Which biaxial strain in the (100) plane gives HfPtSe4 (C2/m) an in-plane stress of 1.340 GPa, within 0.300 GPa? To find out, we ran r2SCAN+rVV10 calculations in VASP at several settings. The available settings for this search are -2, -1, +1 and +2 %, so the answer has to be taken from these alone.

Starting at -1 %, we obtain -1.315 GPa.

Because more stretching needs more tensile stress, a result that is too low tells us which side of the range to try next. We therefore choose +2 % and obtain 2.386 GPa.

From a straight line through the latest two values, the target falls at roughly +1.2 %. Running the nearest setting, +1 %, gives 1.206 GPa.

This is within the tolerance, and the search ends with three runs in total.